I wanted to find the thickness of a hydrogen-capped film with (110) faces at which the minimum direct gap of C (diamond) reaches 7.32 eV, within 0.08 eV, using SCC-DFTB+LJ calculations in DFTB+. Only the settings 3.8, 8.8, 13.8 and 18.9 Å are open to me for calculations.

I began with a run at 18.9 Å, which gave 6.93 eV. I started at the end of the available range and got a value that was too low. That leaves only the settings on one side, and I continued with 8.8 Å, which gave 7.33 eV. The result lies within the tolerance of the target, so no further runs are needed.